Which strain along [11-20] under uniaxial stress brings the uniaxial stress of CaSi2 (R-3m) to -2.151 GPa, within 0.300 GPa? PET-OMat-S calculations in UPET are made at several settings to find out. The available settings are limited to -2.4, -1.2, +1.2 and +2.4 %.

Starting at +2.4 % gives a value of 2.497 GPa. It is known that more stretching needs more tensile stress. The value so far being too high, -1.2 % was chosen next and gave -1.371 GPa. A linear estimate from the last two results puts the target near -1.9 %. The closest setting is -2.4 %, which gives -2.837 GPa. Between the adjacent settings -2.4 % and -1.2 %, the result passes the target of -2.151 GPa. Both values miss the tolerance. The best available is -2.4 %, giving -2.837 GPa. Interpolating linearly, the target would be reached at about -1.8 %.